For VSnSe2S2 (P3m1), the question was which biaxial strain in the (0001) plane would bring the strain normal to the plane to 0.70 %, within 0.20 %. Runs with PBE+D3(BJ) in GPAW 26.7.0 were made to settle it. Only -1.6, -0.8, +0.8 and +1.6 % were open to calculation, so the answer had to be chosen from among these values.

The search started with a run at -1.6 %, which gave 1.44 %. Given a value that was too high, and given that a crystal that is stretched in a plane usually gets thinner across it, the search moved to -0.8 %. The calculation returned 0.80 %. The result was close enough to 0.70 %, within the tolerance, and the search stopped here.